At which biaxial strain in the (001) plane does the mean nearest-neighbour distance of MgZn3O4 (Cm) reach 1.994 Å? A deviation of 0.001 Å is allowed. The runs use CHGNet 0.3.0+D3(BJ) in the chgnet package. The settings at which a calculation may be performed are restricted to 0, +1.5, +3 and +4.5 %.

A first calculation at 0 % gives 1.979 Å.

So far the result was too low. It is known that stretching a crystal usually moves its atoms apart. That pointed to +1.5 % as the next setting. The run gave 1.987 Å.

Draw a straight line through the last two results. It meets the target near +2.8 %. The closest setting is +3 %, which gives 1.994 Å.

This result is within the tolerance. In total the search used three runs.